A crystal with a chosen elastic constant C13 among crystals of four elements

Here is how I searched the 11 crystals of four elements for one with an elastic constant C13 of 38 GPa, to within 5 GPa. Each elastic constant C13 was calculated separately with MACE-MPA-0 in MACE.

The following table gives the volume per atom of all the candidates, as found in earlier calculations.

| candidate | structure | volume per atom (Å³) |
|---|---|---|
| SrHfAl2O6 | P4/mmm | 10.29 |
| HfTiVN3 | I4mm | 10.24 |
| Co2Ag5Pd2Sn3 | P3m1 | 17.38 |
| Ti2AlGaO6 | R3 | 10.13 |
| Ta3MoSi4Ge4 | I4mm | 15.09 |
| HfTiZnPd | P4/mmm | 17.00 |
| Hf3Nb2MoN6 | P-3m1 | 11.31 |
| InCo3CuAg | P3m1 | 13.90 |
| Zn2AlGa3O8 | R-3m | 10.56 |
| Lu2ScGaS6 | P-6m2 | 22.81 |
| BaSr3Sb2O | I4mm | 32.15 |

The choice was guided by earlier results for crystals of four elements, where those with a larger volume per atom mostly have a lower elastic constant C13.

I started with Co2Ag5Pd2Sn3, whose elastic constant C13 came out at 60 GPa. To bring the value down, the next candidate needed a larger volume per atom, so I took Lu2ScGaS6 (22.81 Å³), which gave 60 GPa. Being too high, the result pointed to a crystal with a larger volume per atom. That was BaSr3Sb2O, at 32.15 Å³, with a result of 21 GPa. The short answer is that we did not find it. Everything we have computed points to a volume per atom between 22.81 Å³ and 32.15 Å³, and the rule guiding the search says the same, yet no remaining candidate sits in that interval. Across all three runs, the result that came closest was that of BaSr3Sb2O, with 21 GPa.